**Tuning the lattice parameter a of Si2Sn (Cm) by share of Sn replaced by C**

The task is to locate the share of Sn replaced by C at which Si2Sn (Cm) reaches a lattice parameter a of 6.4110 Å, with a tolerance of 0.0700 Å. Calculations were done with PBEsol in VASP 6.6.1. Only the following settings can be checked: 0, 25, 50, 75 and 100 %.

A first calculation at 75 % returns 6.0920 Å. Since the value is too low and the direction is not yet known, a second run was made at 25 %. It gives 6.7467 Å. From the last two points, a linear estimate places the target at about 51 %. The run at 50 %, the closest setting, returns 6.4102 Å. Since this is within tolerance, the search ends after three runs.